Looking through crystals that contain aluminium to match a required band gap

The task was to find which of 11 crystals that contain aluminium had a band gap of 3.6 eV, within 0.2 eV. The band gap was calculated with G0W0@PBE in VASP for one candidate at a time. All crystals had first been relaxed with PBE, and these structures were then used for the calculations.

The known mean atomic mass of the candidates is listed in the next table.

```
candidate  structure  mean atomic mass (u)
Al3InO6           R3                    29
Sc3AlO6           R3                    26
AlH3            R-3c                     8
Al5Sb2As3         C2                    60
AlInN2O8          C2                    25
AlIn2BN4          Cm                    40
AlInAsP         P3m1                    62
NbAlPb2O6     P4/mmm                    63
Ga3AlAs4       P-43m                    67
ScAlN2        Pmn2_1                    25
ScAl2GaN4         Pm                    28
```

Earlier results showed a trend for crystals that contain aluminium: those with a higher mean atomic mass mostly had a smaller band gap. This guided which candidate was tried.

The first candidate was AlIn2BN4, with a calculated band gap of 1.2 eV.

The value was too low. The next candidate therefore had a lower mean atomic mass: AlH3, with 8 u, which gave 4.2 eV.

To bring the value down, a candidate with a higher mean atomic mass was needed. The choice was ScAlN2, at 25 u, and its result was 3.7 eV.

This identified the crystal that had been sought, so no more candidates were checked.